Finding the share of Zn replaced by Cd at which MgZnSeS (P3m1) reaches a target mean nearest-neighbour distance

Goal: find the share of Zn replaced by Cd that gives MgZnSeS (P3m1) a mean nearest-neighbour distance of 2.519 Å, to within 0.007 Å. Method: PBEsol in the unnamed code. The setting is limited to a fixed set. It can take 0, 33.3, 66.7 and 100 %, and nothing in between.

The first run is at 66.7 %. It gives 2.443 Å. The result lies below the target. To see which way to move, we run at 100 %. The value there is 2.521 Å. This is within the tolerance. The search ends after two runs.